**Picking a crystal from crystals of space group Pnnm by its minimum direct gap**

Which of 8 crystals of space group Pnnm had a minimum direct gap of 6.20 eV, within 0.10 eV? To find out, we calculated the minimum direct gap of one candidate at a time, using LAK in VASP.

Before starting, we collected the known mean atomic mass of each candidate in a table.

| candidate | mean atomic mass (u) |
|---|---|
| ZnCl2 | 45.4 |
| RuP2 | 54.3 |
| CdCl2 | 61.1 |
| CaCl2 | 37.0 |
| FeAs2 | 68.6 |
| RuSb2 | 114.9 |
| OsAs2 | 113.4 |
| RuAs2 | 83.6 |

We used a trend seen in earlier results for crystals of space group Pnnm: those with a higher mean atomic mass mostly had a smaller minimum direct gap. This guided which candidate we picked.

1. The search started with FeAs2. The calculation gave 0.85 eV.
2. This was too low, so next we chose a crystal with a lower mean atomic mass: CaCl2, whose mean atomic mass is 37.0 u. It gave 6.16 eV.

The value lay within the tolerance, so this crystal was the one, and the search was complete after two runs.